## Finding the share of Sb replaced by P at which GaSb (zinc blende) attains a chosen Debye temperature

At what share of Sb replaced by P does GaSb (zinc blende) reach a Debye temperature of 252 K, within 9 K? I addressed this with a series of PBEsol calculations in VASP. Calculations can be carried out only at the following settings: 0, 25, 50, 75 and 100 %.

The first run, at 25 %, gave 281 K. With the result above the target and no direction yet known, I tried 0 % next, which gave 253 K. With this value inside the tolerance, I stopped the search after two runs in total.